### ZrGeTe (P4/nmm): finding the strain along [001] under uniaxial stress that gives a chosen density

Which strain along [001] under uniaxial stress brings the density of ZrGeTe (P4/nmm) to 7.797 g/cm³, within 0.008 g/cm³? Calculations with PBE+D3(BJ), carried out in GPAW, settle this. The available runs are limited to -2.4, -1.2, 0, +1.2 and +2.4 %.

At 0 %, the calculation yields 7.694 g/cm³. At this stage the value is too low. Because stretching a crystal usually lowers its density, the search moves to -1.2 %. The result is 7.745 g/cm³. A linear estimate from the last two runs puts the target near -2.4 %. We run at -2.4 %, the closest available setting, and obtain 7.798 g/cm³. The result falls within the tolerance around the target. The search is complete after three runs.